### Finding the biaxial strain in the (001) plane that gives ZnAl2O4 (spinel) a target density

We run VASP 6.6.1 with r2SCAN at several values of the biaxial strain in the (001) plane until the density of ZnAl2O4 (spinel) lies within 0.01 g/cm³ of 4.52 g/cm³. Runs are possible only at -2.4, -1.2, 0, +1.2 and +2.4 %, and the search therefore stays within this set.

We begin with a run at +1.2 %. It gives 4.57 g/cm³.

The current value is too high. Since stretching a crystal usually lowers its density, the search moves to +2.4 %, which gives 4.52 g/cm³.

With this result inside the tolerance around the target of 4.52 g/cm³, the search concludes after two runs.